Using PET-OMat-S calculations in UPET 0.3.1, one crystal at a time, we look among 16 crystals that contain phosphorus for a minimum optical phonon frequency of 48 cm⁻¹, within 6 cm⁻¹.

From earlier calculations we have the bulk modulus for each candidate. These values are shown below.

| candidate | bulk modulus (GPa) |
|---|---|
| In4SbAs2P (R3m) | 45.32 |
| AlGa2PN2 (P3m1) | 115.42 |
| Ni2Sb2PCl (P2_1) | 79.65 |
| Al2AsP (P3m1) | 74.09 |
| MnCrP2 (P-3m1) | 152.76 |
| Ta2NbP3 (P-6) | 155.50 |
| AlGa4InP6 (Cm) | 72.38 |
| HgPSe2 (R-3m) | 58.12 |
| AlGa2B2P5 (R3m) | 98.62 |
| RbBiP2Se6 (P2_1) | 12.54 |
| Al2GaSbP2 (Imm2) | 65.95 |
| MnFeP (P-62m) | 180.57 |
| AlGa2P3 (P3m1) | 77.37 |
| AlTlAsP (Pmn2_1) | 56.61 |
| RbTiPBr2 (P-6m2) | 35.01 |
| Ba2Pd4Bi3P (P4mm) | 49.02 |

Earlier results give a useful hint here. For crystals that contain phosphorus, a higher bulk modulus mostly goes together with a higher minimum optical phonon frequency, so we can use the bulk modulus of each candidate to guide the choice.

Beginning with Ba2Pd4Bi3P, we find 34 cm⁻¹. That falls short, so we pick a candidate with a higher bulk modulus, namely HgPSe2 (58.12 GPa), which yields 42 cm⁻¹. We have therefore found the crystal we were looking for, after two runs in total.